Target: an ionisation energy of 5.028 eV, within 0.020 eV, among 11 films that contain arsenic. Each candidate is calculated in turn using PBE+D3 in CP2K 2026.2. Each structure had first been relaxed with PBEsol. The band gap of each candidate, from earlier calculations, is listed below.

| candidate | crystal structure | film | band gap (eV) |
|---|---|---|---|
| GaIn2As3(100) | Imm2 | 6.3 Å | 0.35 |
| MgGeAsP(11-20) | R3m | 8.0 Å | 0.40 |
| Ga3In2As5(100) | C2 | 18.5 Å | 0.88 |
| GaIn4As2P3(11-20) | R3m | 8.3 Å | 1.19 |
| AlGaInAs3(010) | Imm2 | 8.2 Å | 1.00 |
| Al2AsP(11-20) | R3m | 17.7 Å | 1.00 |
| Si6As2N4O3(010) | – | 8 Å, As at the surface | 0.78 |
| Si2As2O(010) | Cmc2_1 | 12.6 Å | 0.54 |
| Al5As2P3(100) | Imm2 | 7.9 Å | 1.35 |
| GaIn4As3P2(11-20) | R3m | 8.4 Å | 1.10 |
| Ga2In3As2P3(11-20) | R3m | 8.2 Å | 1.24 |

Earlier results for films that contain arsenic show that those with a larger band gap mostly have a higher ionisation energy, which guides the choice.

Candidate one is GaIn4As2P3(11-20): 5.099 eV. Above target. Next is GaIn4As3P2(11-20), whose band gap is smaller, at 1.10 eV. It returns 5.026 eV. The result is close enough to the target, and the search among crystals stops here.